Among 12 aluminium vacancies, we looked for one with a defect formation energy of 1.55 eV, within 0.30 eV. The defect formation energy was calculated with PBEsol in VASP, candidate by candidate.

Each candidate had an outward shift of the neighbours from previous calculations. These values are listed below.

| candidate | crystal structure | defect | mean outward shift of neighbours (Å) |
|---|---|---|---|
| Al6CoRu3 | P3m1 | Al vacancy (site 2 of 6), cell of 29 atoms | -0.047 |
| GaAlP2 | P-4m2 | Al vacancy, cell of 31 atoms | -0.134 |
| MgAl4CuO8 | F-43m | Al vacancy, cell of 27 atoms | 0.190 |
| Al2In5N7 | C2 | Al vacancy, cell of 27 atoms | 0.311 |
| Al3GaP4 | Cm | Al vacancy (site 1 of 3), cell of 31 atoms | -0.041 |
| AlGa3Sb4 | Amm2 | Al vacancy, cell of 31 atoms | -0.370 |
| TiAl2CoNi2 | Amm2 | Al vacancy (next to 4 Al, 4 Co, 4 Ni and 2 Ti), cell of 23 atoms | -0.004 |
| Al5InSb6 | C222 | Al vacancy (site 2 of 3), cell of 23 atoms | -0.262 |
| ScAlN2 | P4/mmm | Al vacancy, cell of 31 atoms | 0.211 |
| Al5InAs6 | P3m1 | Al vacancy (site 3 of 5), cell of 47 atoms | -0.138 |
| TiAl8Cu2Rh | P422 | Al vacancy, cell of 23 atoms | -0.383 |
| AlGaSbAs | Pm | Al vacancy (site 2 of 4), cell of 31 atoms | -0.328 |

For aluminium vacancies, earlier data linked outward shift of the neighbours and defect formation energy. A larger outward shift of the neighbours mostly came with a higher defect formation energy. That guided which candidate we tried.

The first candidate was the Al vacancy in GaAlP2. Its defect formation energy came out as 4.97 eV. Above the target. A crystal with a smaller outward shift of the neighbours was needed. We took the Al vacancy in AlGa3Sb4 (-0.370 Å), which gave 2.00 eV. The result was above the target. We chose the Al vacancy in TiAl8Cu2Rh, whose outward shift of the neighbours was smaller at -0.383 Å. It gave 0.12 eV. The target window for outward shift of the neighbours was set at -0.383 Å to -0.370 Å. It followed from the earlier results and the rule that guided the search. No candidate left untried had an outward shift of the neighbours inside it. The nearest value was the Al vacancy in AlGa3Sb4's, 2.00 eV. The search ended there.